This section looks for the biaxial strain in the (010) plane that gives MgCd5S6 (Cm) a band gap of 1.324 eV, allowing a tolerance of 0.005 eV. The calculations were carried out with PBEsol in VASP 6.6.1. In practice, runs were possible at the following settings and no others: -3.6, -2.4, -1.2 and 0 %.

The first run, at 0 %, gives 1.339 eV.
The first run used the setting at one end of the available range, and the value it gave was too high. This meant that only the settings on one side of it were left to try, so the next run used -2.4 %, which gave 1.295 eV.
A linear estimate from the last two runs puts the target at roughly -0.8 %, so the next run was at -1.2 %, the closest setting available. It gives 1.325 eV.
This is within the tolerance, so the search ended here.

A summary of each run, in the sequence in which they were made, is given in the table below.

```
strain (%),band gap (eV)
0,1.339
-2.4,1.295
-1.2,1.325
```